For Zn4CoCuHg4 (Cmm2), we search for the strain along [100] under uniaxial stress that gives a volume per atom of 20.773 Å³ within 0.008 Å³, using SevenNet-0 in SevenNet 0.13.0. The data set contains runs at -3.6, -2.4, -1.2 and 0 % only.

At -3.6 %, the first calculation yields 20.730 Å³.
The value so far is too low. Since stretching a crystal usually gives it more volume, the search moves to -2.4 %, which gives 20.778 Å³.
The target, 20.773 Å³, is reached within the tolerance, and the search stops.